For AlGa2InO6 (Cm), I searched for the biaxial strain in the (001) plane that gives a band gap of 2.18 eV, within 0.01 eV. The runs used PBEsol in Quantum ESPRESSO. I can only run it at 0, +0.5, +1 and +1.5 %.

At 0 %, the first result is 2.30 eV. Since the first run already used a setting at the end of the range, there was nowhere to go but back. Its value had been too high. I moved to +1 %. That run gives 2.23 eV.

Drawing a straight line through the last two points puts the target near +1.71 %. The nearest setting I can use is +1.5 %. It gives 2.18 eV. This one is within the tolerance. The search is finished.

I have put every run in the table below, in order.

| strain (%) | band gap (eV) |
|---|---|
| 0 | 2.30 |
| 1 | 2.23 |
| 1.5 | 2.18 |